This entry records the search for the thickness of a film with (10-10) faces at which the mean nearest-neighbour distance of MgO (wurtzite) reaches 1.956 Å, within 0.001 Å. Each run is a rigid-ion Morse calculation performed in LAMMPS. Calculations are available only at the following settings: 8.6, 11.4, 14.3 and 17.2 Å.

The search begins at 14.3 Å, where the result is 1.962 Å. As the result exceeds the target and the direction of change is not yet known, a further run follows at 11.4 Å, giving 1.956 Å. This is close enough to the target of 1.956 Å to satisfy the tolerance. The search therefore ends, having required two runs.